This section looks for the isotropic strain at which MgTe (wurtzite) has a volume per atom of 33.6 Å³. A deviation of 0.1 Å³ is allowed. The calculations use PBEsol in the unnamed code. Runs are possible only at the following settings: 0, +0.6, +1.2, +1.8, +2.4 and +3 %.

At 0 %, the first run gives 33.4 Å³. So far the result is too low. Since a stretched lattice has more volume per atom, the next setting should be +1.2 %. The run with +1.2 % gives 34.6 Å³.

The target is bracketed by the runs at 0 % and +1.2 %. A run in between, at +0.6 %, gives 34.0 Å³. No setting meets the target of 33.6 Å³. It falls between the results for 0 % and +0.6 %, which are neighbours. Both results miss the tolerance. The best choice is 0 %, which gives 33.4 Å³. Linear interpolation puts the target at about +0.20 %.

The next table summarizes the runs. Each row is one run, in the order it was made.

```
strain (%)	volume per atom (Å³)
0	33.4
1.2	34.6
0.6	34.0
```